### Screening crystals of space group I-4 for a target Young's modulus

To find which of 10 crystals of space group I-4 has a Young's modulus of 48.90 GPa within 0.90 GPa, I calculated the Young's modulus for one candidate at a time with r2SCAN in GPAW 26.7.0. Earlier calculations give the following volumes per atom for the candidates:

```
candidate	volume per atom (Å³)
In2CdS4	26.04
NaSrLiGeS4	22.34
In2CdTe4	36.06
In2CdSe4	29.21
ZnAg2SiS4	20.81
InTlAg2S4	25.16
GeSnS4	26.36
NaGa2AgSe4	25.82
GaCuHg2Te4	31.09
In4SeC2S	21.30
```

Earlier results for crystals of space group I-4 show that those with a larger volume per atom mostly have a lower Young's modulus. That is a useful guide when choosing the next candidate. I started with ZnAg2SiS4, which gives 55.56 GPa. To bring the value down, the next candidate needs a larger volume per atom. That is NaSrLiGeS4, with 22.34 Å³, which gives 49.34 GPa. So this crystal is the one, found after two runs.